The aim is to find the biaxial strain in the (100) plane at which Ti2SiGe (Pmma) has a volume per atom of 17.46 Å³, within 0.04 Å³. Method: PBEsol in GPAW. Calculations can be done at 0, +1.5, +3 and +4.5 % and at no other setting.

A run at +1.5 % yields 17.19 Å³. +4.5 % comes next, because stretching a crystal usually gives it more volume and the value so far is too low. It gives 17.75 Å³.

By a straight line through the last two points, the target lies at about +2.9 %. +3 % is the nearest setting and gives 17.46 Å³. This meets the target of 17.46 Å³ within the tolerance, and the search ends after three runs.